**On the biaxial strain in the (010) plane required for a chosen minimum direct gap in Zn4S3O (Cm)**

This search looks for the biaxial strain in the (010) plane at which the minimum direct gap of Zn4S3O (Cm) equals 0.862 eV, with a tolerance of 0.020 eV. The calculations are done with SCAN in VASP. The crystal structures were relaxed beforehand with PBEsol. The accessible settings are limited to -2.4, -1.2, 0, +1.2 and +2.4 %.

The first run, at +1.2 %, gives 1.024 eV. Since the value is too high and one run cannot indicate the direction, +2.4 % is tried next and gives 0.872 eV. The target is reached at +2.4 %, which gives 0.872 eV.